Matching a target maximum zone-centre phonon frequency without LO shift within a set of crystals of space group Pmm2

Among 13 crystals of space group Pmm2, we look for one whose maximum zone-centre phonon frequency without LO shift comes to 807 cm⁻¹, with a tolerance of 20 cm⁻¹. We compute the maximum zone-centre phonon frequency without LO shift candidate by candidate, using PET-OMat-S in UPET.

Earlier calculations supply the mean nearest-neighbour distance for all candidates, and I list them here.

| candidate | mean nearest-neighbour distance (Å) |
|---|---|
| Mg2InAu | 2.93 |
| Ni3Cu2AgBi2 | 2.62 |
| NbFeSn2O6 | 1.98 |
| ZnSiSbP | 2.42 |
| CuIrWMo | 2.71 |
| Co6CuPd | 2.47 |
| W3Mo5N8 | 2.17 |
| Cu3Ag3SnBi | 2.74 |
| Ti2TaNbSi8 | 2.52 |
| ScZrHf2 | 3.15 |
| Zr5Ta3Si8 | 2.65 |
| ZnFeNiAu | 2.60 |
| Y2Zn4CoPb4 | 2.88 |

Among crystals of space group Pmm2, a larger mean nearest-neighbour distance mostly goes with a lower maximum zone-centre phonon frequency without LO shift, according to earlier results. This guides which candidate I pick next.

The search opens with Y2Zn4CoPb4, which gives 187 cm⁻¹. The value falls short of the target. We therefore try W3Mo5N8, which has a smaller mean nearest-neighbour distance of 2.17 Å, and obtain 607 cm⁻¹. Since the last value is too low, the next candidate is NbFeSn2O6, with a smaller mean nearest-neighbour distance of 1.98 Å. We obtain 820 cm⁻¹. This matches 807 cm⁻¹ within the tolerance, so the search ends here after three runs.